### Adjusting biaxial strain in the (0001) plane to reach a target volume per atom for CrMoC2 (R-3m)

The question is which biaxial strain in the (0001) plane brings the volume per atom of CrMoC2 (R-3m) to 9.17 Å³, within 0.02 Å³. It is answered by MACE-MPA-0 calculations carried out with MACE 0.3.16. Runs are available at -2, -1, 0, +1 and +2 % and at no intermediate or further settings.

A first run at 0 % results in 9.35 Å³. Because stretching a crystal usually gives it more volume, a value that is too high indicates which side to search. The next setting was −1 %, and the result was 9.26 Å³.

A linear estimate from the last two results gives about −2.0 %. The closest setting that can be used is −2 %, and it gives 9.18 Å³. This meets the target within the tolerance. The search stops here, with three runs made in total.